## Selecting from crystals of space group P6/mmm by net spin moment per atom

Among 9 crystals of space group P6/mmm, one with a net spin moment per atom of 0.23 μB (tolerance 0.03 μB) is sought. The net spin moment per atom is calculated candidate by candidate using PBE in CP2K 2026.2. The geometries come from an earlier relaxation with PBEsol.

Each candidate's density of states near the Fermi level is already known from earlier work and is given in the table below.

| candidate | DOS within 0.2 eV of the Fermi level (states/eV per atom) |
|---|---|
| YNi5 | 0.97 |
| LuCo3Ag2 | 0.81 |
| LaTiPb4 | 1.34 |
| FeGe | 0.71 |
| CrB2 | 0.77 |
| AlCo | 1.12 |
| LaNi5 | 0.90 |
| YRu3Pb2 | 1.17 |
| YRu3Sn2 | 1.11 |

Among crystals of space group P6/mmm, a higher density of states near the Fermi level has mostly gone with a smaller net spin moment per atom in earlier results. The search uses this to pick the next candidate.

YRu3Sn2 is tried first and gives 0.00 μB. The result falls short of the target, so a crystal with a lower density of states near the Fermi level is needed. YNi5, with 0.97 states/eV per atom, gives 0.23 μB. With this result the crystal sought has been found, and the search ends.